## Setting the volume per atom of MnGaCo2 (Heusler) with the strain along [110] under uniaxial stress: a worked example

In this example we search for a value of the strain along [110] under uniaxial stress. At that value, the volume per atom of MnGaCo2 (Heusler) should be 11.779 Å³, give or take 0.008 Å³. We use SevenNet-l3i5 in SevenNet 0.13.0 for every run. Only the following settings can be chosen for a run: 0, +1.5, +3 and +4.5 %.

At 0 %, the first calculation yields 11.690 Å³.
The current value is too low. Here the physics helps, since stretching a crystal usually gives it more volume. The next setting is therefore +3 %. It gives 11.780 Å³.
This result is within the tolerance. No more runs are needed.
For a finer answer, interpolate between the runs. This gives about +2.97 % for exactly 11.779 Å³.